Goal: find the biaxial strain in the (0001) plane at which BiSb3Se6 (R3m) has a mean nearest-neighbour distance of 2.8275 Å (±0.0010 Å). All runs used PET-OMat-S+D3(BJ) in UPET. Runs are only available at -4.5, -3, -1.5 and 0 %.

I started at 0 % and got 2.8478 Å. Since stretching a crystal usually moves its atoms apart and the value so far is too high, -3 % is the next setting to try. It gives 2.8274 Å. Close enough to 2.8275 Å, so that ends the search after two runs. Interpolated, the exact value 2.8275 Å falls at about -2.99 %.